# Selecting from crystals that contain silicon by transverse speed of sound

Calculations with MACE-MPA-0 in MACE 0.3.16, done for one candidate at a time, are used to find which of 10 crystals that contain silicon has a transverse speed of sound of 2.305 km/s, within 0.060 km/s.

From earlier calculations, the volume per atom of every candidate is already known, as listed below.

```
candidate	volume per atom (Å³)
Si3Sn5 (P3m1)	29.42
Rb8SiGeO8 (P1)	21.54
TiTa2SiC4 (P3m1)	12.96
CoNiPd2Si4 (Pm)	13.32
HfPtSi (half-Heusler)	18.80
W2MoSi6 (C2/m)	13.53
CaHfSi2 (Amm2)	19.34
TiPtSiGe (Pmn2_1)	16.22
MgSiAs2 (I-42d)	24.04
ZrMoSiN (R3m)	14.35
```

For crystals that contain silicon, earlier results point to a trend: a larger volume per atom mostly comes with a lower transverse speed of sound. The choice of candidates follows it.

Starting with Rb8SiGeO8, the calculation gives 1.332 km/s. With the value below the target, TiPtSiGe is tried next for its smaller volume per atom of 16.22 Å³. The result is 2.377 km/s. This is too high, so a crystal with a larger volume per atom comes next: HfPtSi, whose volume per atom is 18.80 Å³. It gives 2.307 km/s. The target of 2.305 km/s is met within the tolerance by this crystal, and no further candidates are needed.